**Which of the crystals with the rock-salt structure has the static permittivity we want**

Goal: find, among 12 crystals with the rock-salt structure, a crystal with a static permittivity of 13.32, within 0.60. We run PBEsol in VASP on one candidate at a time. Earlier calculations give us the minimum direct gap for each candidate, listed here:

| candidate | minimum direct gap (eV) |
|---|---|
| TlCl | 2.091 |
| LiH | 2.724 |
| KI | 3.860 |
| SrO | 3.236 |
| KBr | 4.328 |
| SrSe | 2.619 |
| ZnO | 2.216 |
| SrTe | 2.312 |
| CsBr | 4.318 |
| RbCl | 4.893 |
| KF | 6.127 |
| NaH | 4.514 |

Looking at earlier results for crystals with the rock-salt structure, we see that a larger minimum direct gap usually comes with a lower static permittivity. That tells us where to look. Starting with RbCl, the result is 5.34. Since the result is below the target, we pick SrO with its smaller minimum direct gap of 3.236 eV. That gives 19.20. Fitting a straight line through the last two results, we'd want a minimum direct gap of roughly 3.939 eV. KI comes closest among the rest at 3.860 eV. It gives 5.45. If you put the results so far next to the rule that guided the search, the window for minimum direct gap is 3.236 eV to 3.860 eV. That's where the crystal we're after should be. The trouble is that none of the remaining candidates lands there. Our nearest result is for SrO: 19.20.